The target was a band gap of 0.74 eV, within 0.01 eV, for AlGaIn2Se3S (P3m1), to be reached by choosing the strain along [1-100] under uniaxial stress. The calculations were done with PBE+D3(BJ) in VASP 6.6.1. The calculations could be set up only at the following settings: -1.6, -0.8, 0, +0.8 and +1.6 %.

The first calculation was done at 0 % and gave 0.64 eV. The value was below the target. With only one run the direction was unknown, so a second run followed at -0.8 %, giving 0.69 eV.

A linear estimate from the last two runs put the target at about -1.60 %, so the next run was at -1.6 %, the closest setting available. It gave 0.74 eV. Since this lay within the tolerance, the search was complete.